Searching crystals that contain germanium for one with the wanted mean nearest-neighbour distance

I looked for one of 15 crystals that contain germanium with a mean nearest-neighbour distance of 2.3712 Å within 0.0400 Å, calculating the candidates one by one with PBEsol in the unnamed code.

Here are the candidates with their mean atomic mass, which we already know:

```
candidate,structure,mean atomic mass (u)
Ge2N2O,Cmc2_1,37.85
LiGe2N3,Cmc2_1,32.37
Hg2Ge,I4_1/amd,157.94
W3Ge4,I4/mmm,120.29
SiGe,R-3m,50.36
Fe6Ge2C,P-62m,54.70
Si3GeO8,P-4m2,23.74
SiGe,Iba2,50.36
GaIr3Ge2,P6/mmm,131.94
In2GeTe2S2,I-4m2,88.80
BaSrRh4Ge4,C2/m,92.71
Si3GeSeN4O,P1,30.79
Ge2SeS3,P1,53.40
HfGeO4,I4_1/a,52.52
Si5GeSn2,P3m1,56.31
```

I chose candidates with one trend in mind: in earlier results for crystals that contain germanium, those with a higher mean atomic mass tend to have a larger mean nearest-neighbour distance.

1. I started with Si3GeSeN4O, which came out at 1.7701 Å.
2. Since the result is below the target, I picked In2GeTe2S2, whose mean atomic mass is higher, at 88.80 u. It came out at 2.7501 Å.
3. Drawing a straight line through the two latest results gives about 66.37 u for the mean atomic mass. Si5GeSn2, at 56.31 u, is the nearest of the remaining crystals, and its result was 2.4246 Å.
4. Since the result is above the target, I picked SiGe (Iba2), whose mean atomic mass is lower, at 50.36 u. It came out at 2.3807 Å.

So this is the crystal in question, and the search ended after four runs.